### Zn4CdTe5 (Cm): finding the share of Zn replaced by Mg that gives a chosen band gap

For Zn4CdTe5 (Cm), the band gap depends on the share of Zn replaced by Mg. Runs with LDA in CP2K 2026.2 are used to find where it equals 1.560 eV, within 0.030 eV. Before these calculations, the structures were relaxed with PBEsol. Only the settings 0, 12.5, 62.5, 87.5 and 100 % can be computed.

The search starts at 87.5 %, where the value is 1.416 eV. This is too low. One run does not show which way to go, so a second run follows at 62.5 %. It gives 1.249 eV. The value moved away from the target. We therefore turn to 100 %, on the other side, which yields 1.550 eV. This value is close enough to the target of 1.560 eV. No further run is needed.